This search varies the biaxial strain in the (001) plane for Fe2SiO4 (spinel). The target is a strain normal to the plane of 1.32 %, give or take 0.30 %. The calculations use PBE in VASP. The runs are limited to -3, -1.5, +1.5 and +3 %.

The search begins with a run at +1.5 %, which gives −1.38 %. The value so far is too low. We know that a crystal that is stretched in a plane usually gets thinner across it. This points to −3 % as the next setting. It gives 3.00 %.

A linear estimate from the last two runs points to about −1.3 %. We run at −1.5 %, the closest setting available. The result is 1.46 %. The run at −1.5 % gives 1.46 %, which meets the target of 1.32 %. The search took three runs.

All runs described above are listed here in order.

```
strain (%)  normal strain (%)
1.5                     −1.38
−3                       3.00
−1.5                     1.46
```